Which of 10 crystals of space group P4/mmm that contain oxygen has a Young's modulus of 277 GPa, within 7 GPa? Candidates are calculated one at a time with PBEsol in VASP 6.6.1.

The following formation energies come from earlier calculations on the candidates.

| candidate | formation energy (eV/atom) |
|---|---|
| RbLaSn2O6 | -2.22 |
| BaTaPO2 | -2.02 |
| KLaSn2O6 | -2.24 |
| Ba2HfTiO6 | -3.34 |
| Ba2CaPbO | -1.43 |
| Ca2TiSnO6 | -2.69 |
| FeCoO2 | -0.75 |
| Sc2BiBrO4 | -2.49 |
| NaLaSn2O6 | -2.19 |
| SrCaO2 | -2.90 |

Within crystals of space group P4/mmm that contain oxygen, candidates with a higher formation energy have mostly shown a lower Young's modulus in earlier results, which directs the selection.

The search starts with FeCoO2, whose Young's modulus comes out as 47 GPa.

To raise the result, Ca2TiSnO6 is tried, with a lower formation energy of -2.69 eV/atom. It gives 241 GPa.

A straight line through the last two results puts the target at a formation energy of about -3.05 eV/atom. Of the remaining candidates, SrCaO2 comes nearest (-2.90 eV/atom) and gives 166 GPa.

SrCaO2 runs against the heuristic: its result lies further from the target. Other factors than formation energy matter, so the search continues. Next, with a lower formation energy: Ba2HfTiO6 (-3.34 eV/atom), giving 277 GPa.

With this crystal the target 277 GPa is met, and the search ends after four runs.